Finding the strain along [11-20] under uniaxial stress that gives Hg2TeS (R3m) the wanted volume per atom

The question here is at which strain along [11-20] under uniaxial stress the volume per atom of Hg2TeS (R3m) reaches 29.20 Å³, within 0.01 Å³. I answer it with calculations using LDA in VASP. Runs are possible only at the following settings: -0.75, 0, +0.75 and +1.5 %.

First run: at +0.75 %, the value is 29.15 Å³.

So far the result is too low. It is known that stretching a crystal usually gives it more volume. That points to +1.5 % as the next setting, and it gives 29.20 Å³.

The target is reached at +1.5 %, where the value is 29.20 Å³. In total, two runs were made.